## The density of crystals that contain cobalt: a targeted screening

Among 9 crystals that contain cobalt, we seek one whose density equals 11.066 g/cm³ within 0.200 g/cm³, evaluating the candidates one after another with LDA in SIESTA.

Each candidate's mean atomic mass, already known, appears in the table below.

| candidate | mean atomic mass (u) |
|---|---|
| CoNiPd2Si4 (Pm) | 55.35 |
| CoNi2PtB4 (Pm) | 51.83 |
| Co3Mo3SiGe2 (P-6) | 70.89 |
| MgCoNi2C (P4/mmm) | 42.53 |
| Co2Ru (Amm2) | 72.98 |
| LiCoO2 (R-3m) | 24.47 |
| Co2PdRuSi8 (P4/mmm) | 45.84 |
| Al2Co (antifluorite) | 37.63 |
| FeCo2Ni (P2/m) | 58.10 |

Previous results for crystals that contain cobalt suggest that their density mostly rises with the mean atomic mass, being higher where the mean atomic mass is higher. This relation guided which candidates were tried. The first candidate is MgCoNi2C, whose density comes out as 6.815 g/cm³. The value falls short of the target, so the next candidate has a higher mean atomic mass. This is Co3Mo3SiGe2, with 70.89 u, and it gives 9.295 g/cm³. Since the result lies below the target, we turn to a crystal with a higher mean atomic mass, namely Co2Ru (72.98 u), which yields 11.005 g/cm³. Its value matches the target of 11.066 g/cm³ within the tolerance, so this crystal is the one the search was looking for.